Calculations with PBEsol, run in Quantum ESPRESSO, are used to find the biaxial strain in the (001) plane that gives Ta (bcc) a volume per atom of 17.937 Å³ within 0.030 Å³. The available settings are limited to -2, -1, 0, +1 and +2 %, and no runs can be made at other values.

The search begins at 0 %, with a result of 17.610 Å³.

As stretching a crystal usually gives it more volume, and the present result is too low, the setting +2 % lies on the appropriate side. Its run gives 17.919 Å³. This is within the tolerance, and the search ends here.